**Tuning the minimum direct gap of ZnSe (P6_3mc) through the biaxial strain in the (0001) plane**

For ZnSe (P6_3mc), where does the minimum direct gap hit 1.137 eV, to within 0.020 eV, as we vary the biaxial strain in the (0001) plane? We find out with WC in ABINIT. Before any of this, the structures had been relaxed with a different method, PBEsol. What we have to work with is a fixed set of settings, namely 0, +1.2, +2.4 and +3.6 %.

The first run is at 0 %, and it comes out at 1.215 eV. The first run lay at the limit of the available settings, and its value is too high. Of the settings left, +2.4 % is taken next. The result is 1.005 eV. Drawing a straight line through the last two points puts the target near +0.9 %, so we go to +1.2 %, the closest available setting, and get 1.129 eV. That is close enough, and with three runs made the search is finished.